Which of 14 crystals of three elements reaches a minimum direct gap of 1.20 eV, within 0.20 eV? To answer this, the minimum direct gap is calculated with PBEsol in SIESTA 5.4.2, one candidate after another. Before these calculations were carried out, the crystal structures had been relaxed with a different method, PBE.

The search can draw on the mean atomic mass, known for every candidate and set out in the table below.

```
candidate         mean atomic mass (u)
MgSiP2 (Pna2_1)                  28.58
Si3Ge3N8 (P-6)                   29.59
TiSi2O6 (C222)                   22.23
Sr4Bi2O (I4/mmm)                112.06
SiGe5N8 (Pm)                     35.95
AlB5N6 (R3)                      13.76
ScTaO4 (P2_1/c)                  48.32
YGa3N4 (R-3m)                    44.26
ZrTiO4 (C2/m)                    33.85
YAlO3 (R-3c)                     32.78
LaScO3 (I4/mcm)                  46.37
AlHO2 (Pnma)                     15.00
ZrSi2O6 (C222)                   27.04
HfTi3O8 (P2)                     37.51
```

For crystals of three elements, earlier results indicate that a higher mean atomic mass mostly comes with a smaller minimum direct gap. This relation is used to direct the search.

The search begins with YAlO3, whose minimum direct gap comes out as 5.03 eV.

With the value too high, the next choice is Sr4Bi2O, which has a higher mean atomic mass of 112.06 u and gives 0.87 eV.

With the value too low, the next choice is ScTaO4, which has a lower mean atomic mass of 48.32 u and gives 3.59 eV.

After three runs, the search ends without a match. Taken together with the rule that guided the selection, the results so far place the wanted crystal at a mean atomic mass between 48.32 u and 112.06 u, yet none of the candidates still untried falls within that interval. The closest result obtained was that of Sr4Bi2O, at 0.87 eV.